### A search over strain along [001] under uniaxial stress for a chosen volume per atom of Sr2NbRuO6 (P4/mmm)

For Sr2NbRuO6 (P4/mmm), the question was at which strain along [001] under uniaxial stress its volume per atom would equal 12.50 Å³, to within 0.01 Å³. Runs with PBEsol in VASP were made to answer it. Runs could be performed only at -2, -1, 0, +1 and +2 %.

The search began at 0 %, which gave 12.44 Å³. The value so far was too low. Since stretching a crystal usually gives it more volume, the next run used +2 %, which gave 12.56 Å³.

Drawing a straight line through the last two results placed the target near +1.0 %. The closest setting available was +1 %, and it gave 12.50 Å³. That value was close enough to 12.50 Å³, and no further runs were made. In total the search took three runs.